# Searching crystals that contain fluorine for a chosen band gap

We have 17 crystals that contain fluorine and want one with a band gap of 7.669 eV, within 0.300 eV. The band gap is calculated for one candidate at a time, with r2SCAN using the unnamed plane-wave code.

For each candidate, the formation energy is known from earlier calculations:

```
candidate    structure  formation energy (eV/atom)
Na3CrF6          P-31c                      −3.086
Sr2Li2SeSF2       P4mm                      −2.760
Mg3In2O5F2      I4/mmm                      −2.147
SrF2          fluorite                      −4.242
BaAgSeF         P4/nmm                      −2.281
CaReF6            R-3m                      −2.968
Ba2CdSe2F2       P-4m2                      −2.704
In2Pb3O5F2      I4/mmm                      −1.704
CaHgF3             R3c                      −2.792
BaNiF6            R-3m                      −2.777
Cs2LiLaF6        Fm-3m                      −3.540
MnPbPF          P4/nmm                      −1.076
MnZnF6           Fm-3m                      −2.632
NiAuF6              P3                      −1.483
La2HS2F          P-6m2                      −2.650
Na2AlNiF7         Imma                      −3.144
Cd2HF3           Pn-3m                      −1.746
```

Earlier results for crystals that contain fluorine show that those with a higher formation energy mostly have a smaller band gap, and this guides the choice of candidates. For the first candidate, BaNiF6, the band gap is 2.201 eV. As the value falls short of the target, a crystal with a lower formation energy is chosen next. This is SrF2, at −4.242 eV/atom, and the result is 7.601 eV. This crystal therefore meets the target, and the search stops after two runs.